We search for the pressure that brings the band gap of Sc4AlN5 (I4/mmm) to 0.34 eV ± 0.01 eV, using r2SCAN in the unnamed plane-wave code. No settings other than 0, 2.5, 5, 7.5 and 10 GPa can be run.

We start at 7.5 GPa and obtain 0.37 eV.

With the value too high and only one point so far, the next calculation is placed at 2.5 GPa, which yields 0.41 eV.

A straight line through the last two results puts the target near 11.2 GPa. We run the nearest available setting, 10 GPa, and get 0.35 eV.

This meets the target within the tolerance, which ends the search.